We search 12 crystals of space group P4mm that contain oxygen for one with a band gap of 1.49 eV, within 0.09 eV. Each candidate is calculated in turn with r2SCAN in VASP. Earlier calculations give the formation energy for every candidate, as listed here.

| candidate | formation energy (eV/atom) |
|---|---|
| NaNbO3 | -2.777 |
| LaScCu2Te2O2 | -1.944 |
| CaTiPb2O6 | -2.209 |
| Ba2HfTiO6 | -3.602 |
| Ca2TiSnO6 | -2.894 |
| LaYCu2Te2O2 | -2.077 |
| Ti2GePbO6 | -2.491 |
| PbZrO3 | -2.777 |
| CaSnO3 | -2.408 |
| HfPbO3 | -2.877 |
| LaCu2BiSe2O2 | -1.493 |
| BaTiPb2O6 | -2.238 |

Earlier work on crystals of space group P4mm that contain oxygen shows that their band gaps mostly fall as their formation energies grow, so the formation energy of a candidate is a fair guide to its band gap. Our first choice is LaCu2BiSe2O2, with a result of 0.44 eV. The result is below the target. Next is LaYCu2Te2O2, with a lower formation energy of -2.077 eV/atom, which gives 1.50 eV. This is the crystal we were after, which ends the search after two runs.